For AlHO2 (Pmn2_1), find the biaxial strain in the (001) plane that gives a density of 3.332 g/cm³, to within 0.010 g/cm³. You compute each setting with MACE-MPA-0 in MACE. For this task, you pick your runs from -1.5, 0, +1.5 and +3 % and from nothing else.

Run one uses 0 % and returns 3.414 g/cm³.

So far the result is too high. We know that stretching a crystal usually lowers its density. This tells us which side to search, and the next run uses +1.5 %, which gives 3.332 g/cm³. With this result the search is complete.